Selection by elastic constant C13 within a set of crystals of space group I-42m

Among 8 crystals of space group I-42m, which one has an elastic constant C13 of 34.46 GPa? The tolerance is 0.70 GPa. Candidates are calculated one after another with PET-OMAD-S+D3(BJ) in UPET.

The table below gives the formation energy of each candidate, taken from earlier calculations.

\begin{tabular}{lr}
\hline
candidate & formation energy (eV/atom) \\
\hline
In4GeP2Te & -0.07 \\
In4GeSb2Te & -0.01 \\
In4GeBi2Te & 0.06 \\
InCd2AgSe4 & -0.38 \\
Mg2AlAgS4 & -1.16 \\
LiInCd2Se4 & -0.64 \\
InCd2CuSe4 & -0.40 \\
NaInCd2Se4 & -0.59 \\
\hline
\end{tabular}

Among crystals of space group I-42m, a higher formation energy mostly goes with a lower elastic constant C13. The search uses this rule to choose the next candidate.

We start with Mg2AlAgS4. The calculation gives 59.15 GPa. This is too high. A crystal with a higher formation energy is next: In4GeSb2Te, with −0.01 eV/atom. It gives 39.14 GPa. The value is above the target. The next candidate needs a higher formation energy. In4GeBi2Te has 0.06 eV/atom and gives 34.73 GPa. The tolerance is met by this crystal. The search took three runs in total.